Among 14 crystals of space group P-3m1 that contain carbon, which one has an elastic constant C33 of 143 GPa, within 10 GPa? Calculations with PET-OMAD-S in UPET check one candidate at a time. Earlier calculations give the formation energy of each candidate. The table lists them.

| candidate | formation energy (eV/atom) |
|---|---|
| Sc3C2Cl | -1.072 |
| Zr4Al2CN | -0.968 |
| CaAl2C2 | -0.246 |
| MgTl2C2 | 1.260 |
| ZrTa5C6 | -0.757 |
| ZrHf2C3 | -0.984 |
| TiTa5C6 | -0.754 |
| Ti2VC2N | -1.189 |
| Zr2Nb4C3 | -0.570 |
| HfTa5C6 | -0.765 |
| NbSnC2 | 0.471 |
| Lu2MgC2 | 0.048 |
| BaAl2C2 | 0.014 |
| Nb4AlRuC2 | -0.480 |

We choose by formation energy. For crystals of space group P-3m1 that contain carbon, a higher formation energy has mostly gone with a lower elastic constant C33.

First candidate: CaAl2C2. Result: 237 GPa. Too high. Next is BaAl2C2, whose formation energy is higher (0.014 eV/atom). The result is 235 GPa. Above the target. The next candidate, NbSnC2, has a higher formation energy of 0.471 eV/atom. It gives 147 GPa. The result meets 143 GPa. This is the crystal we sought, found after three runs.